# A survey of crystals that contain hafnium for a chosen maximum zone-centre phonon frequency without LO shift

Out of 12 crystals that contain hafnium, we look for a crystal whose maximum zone-centre phonon frequency without LO shift comes to 550.57 cm⁻¹, allowing 30.00 cm⁻¹. Its maximum zone-centre phonon frequency without LO shift is computed candidate by candidate with r2SCAN in VASP.

The table below lists, for each candidate, the volume per atom obtained in earlier calculations.

```
candidate	structure	volume per atom (Å³)
HfO2	fluorite	10.6
LuZrHf2	Pmm2	23.8
HfCdN2	I4_1/amd	12.7
HfMo	CsCl type	18.1
HfRuSi	Pnma	15.7
HfPt	CsCl type	18.1
CaHfN2	R-3m	13.0
HfB2	P6/mmm	9.9
Hf2N	rutile	15.2
HfTe	WC type	23.3
Hf2TiC3	I4/mmm	11.8
HfSiO4	F-43m	22.8
```

The choice of candidates is guided by what earlier results show for crystals that contain hafnium, namely that those with a larger volume per atom mostly have a lower maximum zone-centre phonon frequency without LO shift.

We start with HfPt, for which the calculation gives 102.28 cm⁻¹. Since the value lies below the target, we turn to a crystal with a smaller volume per atom, namely HfO2 with 10.6 Å³, and obtain 600.83 cm⁻¹. Drawing a straight line through the two latest results, we expect the target near a volume per atom of 11.4 Å³. The closest remaining candidate is Hf2TiC3 (11.8 Å³), which yields 710.89 cm⁻¹. Contrary to the rule of thumb, Hf2TiC3 takes us further from the target. The volume per atom evidently does not decide everything, and we carry on. Being above the target, the result points toward a larger volume per atom, so we calculate Hf2N (15.2 Å³) and find 564.95 cm⁻¹. With that, the search is over, since this crystal matches the target within the tolerance after four runs.